Search for a density target among crystals of three elements

This section searches 14 crystals of three elements for a density of 3.02 g/cm³ within 0.30 g/cm³, calculating one candidate after another with PBE in the unnamed code.

The mean atomic mass of each candidate, known beforehand, is given in the table.

| candidate | mean atomic mass (u) |
|---|---|
| La3HfO (P6/mmm) | 122 |
| BeSeO4 (P6_3mc) | 25 |
| Al5GaAs6 (P1) | 55 |
| YbNb2W3 (P6/mmm) | 152 |
| Zr2BeMo3 (P-6m2) | 80 |
| Ga2GeO2 (P6/mmm) | 49 |
| Si3Bi2Te2 (P-3m1) | 108 |
| Al6CoNi5 (P4/mmm) | 43 |
| Mg3CdS4 (I4/mmm) | 39 |
| KSr3Mg (P6/mmm) | 65 |
| Al2BN3 (Cm) | 18 |
| HgPbH3 (P4mm) | 82 |
| Sn3PbS4 (Pm) | 86 |
| Be2CdSe3 (Cmc2_1) | 61 |

In earlier results for crystals of three elements, the density mostly rises with the mean atomic mass: a higher mean atomic mass goes with a higher density. The candidates are chosen accordingly.

Al6CoNi5 is calculated first. Its density is 5.91 g/cm³.

Too high. Next: Al2BN3, with a lower mean atomic mass (18 u). Result: 3.04 g/cm³.

The tolerance is met, and this crystal is the one looked for. The search took two runs.